My aim was to find a crystal among 14 crystals of three elements with a band gap of 1.477 eV, allowing a deviation of 0.200 eV. Each candidate was calculated separately with HSE06@PBE in GPAW. For the geometry of each crystal I used structures relaxed earlier with PBEsol. I started from the known mean atomic mass of the candidates, listed below.

| candidate | structure | mean atomic mass (u) |
|---|---|---|
| K4HgP2 | R-3m | 60 |
| Mg5CdO6 | R3 | 27 |
| LiPF6 | R-3 | 19 |
| Ag2HCl | R-3m | 63 |
| NbInO4 | C2/m | 45 |
| Al3As2P | Cm | 44 |
| BBiO4 | I-4 | 47 |
| CaHfS3 | Pnma | 63 |
| Rb4Cl3F | Pm-3m | 58 |
| LaYCl6 | P-6 | 55 |
| NaLiS2 | P-3m1 | 24 |
| Cs5AgTe3 | P-62m | 128 |
| Ge3Sn3N8 | P-6 | 49 |
| Cs2HgSe | Pm-3m | 136 |

I chose the next candidate based on earlier results for crystals of three elements, where a higher mean atomic mass usually comes with a smaller band gap.

For Ag2HCl, the first candidate, I got a band gap of 1.104 eV. The value was too low. I therefore picked Rb4Cl3F, with a lower mean atomic mass of 58 u, and got 6.472 eV. Because the result was too high, I looked for a higher mean atomic mass and chose K4HgP2 at 60 u. I got 1.652 eV. This crystal matches the target of 1.477 eV within the tolerance, which ended my search.